We ask at which biaxial strain in the (001) plane the band gap of K2Se (antifluorite) reaches 2.235 eV, within 0.004 eV. We answer this with PBE calculations in SIESTA 5.4.2. Calculations are available only at -1.6, -0.8, 0, +0.8 and +1.6 %.

We begin with +1.6 %, which gives 2.144 eV. Starting from the end of the range gives a value that falls short of the target. All remaining settings lie on one side. The next choice is +0.8 %, giving 2.179 eV.

A straight line through the last two runs reaches the target near −0.48 %. The nearest available setting is −0.8 %. It gives 2.224 eV. The last step went the right way but not far enough. We continue to −1.6 %. It gives 2.233 eV. This agrees with the target within the tolerance, and the search ends.